### The net spin moment per atom of crystals that contain platinum and the search for a target value

Among 13 crystals that contain platinum, we looked for a net spin moment per atom of 0.63 μB, within 0.04 μB. The net spin moment per atom was computed with TPSS in VASP for one candidate at a time. Before these calculations, the structures were relaxed with PBE. We list below the density of states near the Fermi level of each candidate. The values come from earlier calculations.

```
candidate    structure  DOS within 0.2 eV of the Fermi level (states/eV per atom)
FeNi6Pt           Pmm2                                                       1.28
MnFeNiPt          Pmmm                                                       1.03
CoPd2Pt             Cm                                                       1.06
Fe2Co2NiPt      P4/mmm                                                       0.81
FeCo2Pt2        I4/mmm                                                       0.83
CoPdPt            P3m1                                                       1.06
Ni2Pt           I4/mmm                                                       1.40
MnNi4PdPt2        Pmm2                                                       1.20
Co2NiPt3         P-3m1                                                       1.26
Ni5Pt             P2/m                                                       1.51
MnFeNi4Pt2        Pmm2                                                       0.63
Fe2Ni2PdPt3       Pmm2                                                       0.81
MnNi4Pt2Ru        Pmm2                                                       1.06
```

For crystals that contain platinum, earlier results show that the net spin moment per atom is mostly smaller where the density of states near the Fermi level is higher. The search made use of this.

For Fe2Co2NiPt, the first candidate, the net spin moment per atom is 1.72 μB. The result exceeds the target. Ni5Pt, with its higher density of states near the Fermi level of 1.51 states/eV per atom, gives 0.61 μB. The result is within the tolerance, so the search ends with this crystal after two runs.